The aim here is a mean nearest-neighbour distance of 2.2832 Å for Ni2SiGe (P2_1/m), to within 0.0020 Å, by adjusting the biaxial strain in the (001) plane. Each trial is a calculation with PBEsol in VASP. Only the following settings can be computed: -2.4, -1.2, 0, +1.2 and +2.4 %.

The first run, at 0 %, gives 2.2917 Å. It is known that stretching a crystal usually moves its atoms apart. Because the result obtained so far is too high, the next run uses −2.4 %, and it yields 2.2757 Å. A straight line through the last two runs reaches the target at about −1.3 %. The nearest available setting is −1.2 %, which gives 2.2833 Å. The value now falls within the accepted range around the target, so the search is complete after three runs.